Band gap among crystals that contain scandium

Problem: which of 10 crystals that contain scandium has a band gap of 4.717 eV, to within 0.200 eV? We calculate the band gap with optB88-vdW in VASP 6.6.1, one candidate at a time. Keep in mind that the geometries come from a PBEsol relaxation carried out beforehand. The mean atomic mass is already known for every candidate and is listed below.

```
candidate     structure  mean atomic mass (u)
ScInN2             P3m1                    47
ScInTe2H2          Pmm2                    69
ScVMo2             P2/m                    72
Sc2Ge3Te3Se3       C2/m                    84
ScInO3         P6_3/mmc                    42
ScGaO3              R3c                    33
ScInO3              R3c                    42
Sc2AlIn2N5          R3m                    42
ScAlO3              R3c                    24
ScGaO3              R-3                    33
```

Among crystals that contain scandium, a higher mean atomic mass has so far mostly gone with a smaller band gap. This guides the choice of the next candidate.

Our first candidate, ScInO3 (P6_3/mmc), gives 2.130 eV. As the value falls short of the target, the next candidate is chosen with a lower mean atomic mass. This is ScAlO3 (24 u), which yields 4.764 eV. We have found the crystal we were looking for, after two runs.